Goal: one of 12 crystals that contain palladium with a net spin moment per atom of 0.87 μB, within 0.06 μB. Candidates are calculated singly with vdW-DF in SIESTA. The geometries come from a prior relaxation carried out with PBE.

The table gives the density of states near the Fermi level of each candidate, taken from earlier calculations.

| candidate | structure | DOS within 0.2 eV of the Fermi level (states/eV per atom) |
|---|---|---|
| CoNi2Pd | P-6m2 | 1.27 |
| NiPd | R-3m | 1.64 |
| Co4CuPd | P4/mmm | 1.47 |
| Ti4CuPd | P4/mmm | 1.62 |
| Fe2CoPd | P-6m2 | 1.25 |
| FePd3 | I4/mmm | 0.68 |
| FePd | R-3m | 0.91 |
| FePd3 | Fm-3m | 0.66 |
| FePd3 | Cu3Au type | 0.84 |
| FePd3 | Pmmn | 0.61 |
| Ni2PdPt | P4mm | 1.41 |
| Mn2CoPd | P-6m2 | 0.60 |

In earlier results for crystals that contain palladium, the net spin moment per atom mostly went down when the density of states near the Fermi level went up. This guides the search.

I start with NiPd, which gives 0.49 μB. The result is below the target. Next is Ni2PdPt, with a lower density of states near the Fermi level of 1.41 states/eV per atom, which gives 0.45 μB. With Ni2PdPt the result went the wrong way, which shows that the density of states near the Fermi level is not the only factor. I carry on. To raise the value toward the target, a crystal with a lower density of states near the Fermi level is chosen next: Fe2CoPd, at 1.25 states/eV per atom, which gives 1.83 μB. A straight line through the last two results puts the target at a density of states near the Fermi level of about 1.36 states/eV per atom. Of the candidates left, CoNi2Pd comes nearest, with 1.27 states/eV per atom, and it gives 0.83 μB. With this crystal the search is complete after four runs.